The target is a Debye temperature of 366.7 K, within 7.0 K, among 10 crystals of space group P4mm. The Debye temperature is obtained for one candidate at a time from PET-OMat-S calculations in UPET 0.3.1. Values of the volume per atom, known from earlier calculations, are tabulated below for all candidates.

| candidate | volume per atom (Å³) |
|---|---|
| TiVMnRu | 13.28 |
| FeNi3Pt4 | 13.33 |
| Nb2Cr2CN | 11.58 |
| TiNbMo2O10 | 14.58 |
| Al3NiCuIr | 13.02 |
| MnFe2CoNi8 | 11.09 |
| TiAgRuW | 16.30 |
| Ti5Co11 | 11.95 |
| MnFe2Ni | 10.79 |
| Hf2TaWN2 | 14.20 |

Among crystals of space group P4mm, a larger volume per atom has mostly gone with a lower Debye temperature in earlier results, and the search makes use of this. A first calculation for Nb2Cr2CN yields 621.5 K. With the value too high, TiNbMo2O10 is chosen next for its larger volume per atom of 14.58 Å³. Its result is 406.2 K. This is too high, so a crystal with a larger volume per atom is taken next: TiAgRuW, whose volume per atom is 16.30 Å³. It gives 303.1 K. The search ends here without a match. Taken together with the guiding rule, the results so far place the volume per atom of the wanted crystal between 14.58 Å³ and 16.30 Å³, yet none of the untried candidates falls in this interval. The closest result, obtained after three runs, was that of TiNbMo2O10, at 406.2 K.